The share of N replaced by P needed for a given density of GaN (rock salt)

This section finds the share of N replaced by P at which the density of GaN (rock salt) comes to 7.12 g/cm³, within 0.10 g/cm³, using calculations with MACE-MPA-0 in MACE. Calculations are available only at 0, 12.5, 62.5, 87.5 and 100 %.

Starting at 87.5 %, the result is 5.13 g/cm³. The value is too low, and a single run does not tell which direction to take, so a second run follows at 62.5 %, giving 5.53 g/cm³.

The direction was right, but the step was too short. A run at 12.5 %, further along, gives 6.67 g/cm³. The last step helped but fell short, so 0 %, further on, comes next. It yields 7.17 g/cm³. That is close enough to the target of 7.12 g/cm³, and the search stops here.